Search of crystals of space group P-3m1 that contain chlorine for a given band gap

Which of 11 crystals of space group P-3m1 that contain chlorine has a band gap of 4.9 eV, within 0.1 eV? Candidates are calculated one by one with PBEsol in VASP 6.6.1. Earlier calculations supply volume per atom for all candidates, listed below.

<table>
<tr><th>candidate</th><th>volume per atom (Å³)</th></tr>
<tr><td>Cs2ScAuCl6</td><td>28.483</td></tr>
<tr><td>Rb2CuBiCl6</td><td>27.966</td></tr>
<tr><td>Ag2AuCl3</td><td>20.173</td></tr>
<tr><td>Ti2NCl</td><td>12.495</td></tr>
<tr><td>Y3Si2Cl</td><td>23.567</td></tr>
<tr><td>SrHfCl2</td><td>20.505</td></tr>
<tr><td>Cs2ScCuCl6</td><td>26.878</td></tr>
<tr><td>Na2CuCl3</td><td>19.474</td></tr>
<tr><td>CsRb2Cl3</td><td>31.006</td></tr>
<tr><td>Cs2ScAgCl6</td><td>28.646</td></tr>
<tr><td>Li5AgCl6</td><td>16.949</td></tr>
</table>

Earlier results on crystals of space group P-3m1 that contain chlorine show a trend: where volume per atom is larger, band gap is mostly larger. Candidates are chosen with this in mind.

Cs2ScCuCl6 is run first and gives 1.7 eV. The result is below target, so CsRb2Cl3, with a larger volume per atom of 31.006 Å³, is next. It gives 5.0 eV. This crystal is the one the search was looking for.